In this example we have 9 crystals of space group Cm and want to find one whose effective electron mass is 0.19 mₑ, within 0.01 mₑ. The effective electron mass is calculated for one candidate at a time, using PBE+D3 in CP2K. Before we start, it helps to look at what earlier calculations tell us. The following table gives the band gap for each candidate.

| candidate | band gap (eV) |
|---|---|
| MgZn3S4 | 2.300 |
| Al5In3Sb4As2P2 | 0.408 |
| MgZn3O4 | 1.244 |
| MgZn3Cd2O6 | 0.569 |
| MgZn3Te4 | 1.221 |
| MgZn3Se4 | 1.445 |
| GaAl3N4 | 3.578 |
| Bi3SbTe3SeS2 | 0.509 |
| AlGaIn2O6 | 1.475 |

We can let earlier results guide the search. Among crystals of space group Cm, those with a larger band gap have mostly also shown a larger effective electron mass.

A first calculation for Bi3SbTe3SeS2 gives 0.15 mₑ.

This is too low, so we next try a crystal with a larger band gap: MgZn3O4, whose band gap is 1.244 eV. It gives 0.20 mₑ.

Since this result falls within the tolerance, we have found the crystal that matches 0.19 mₑ, after two runs.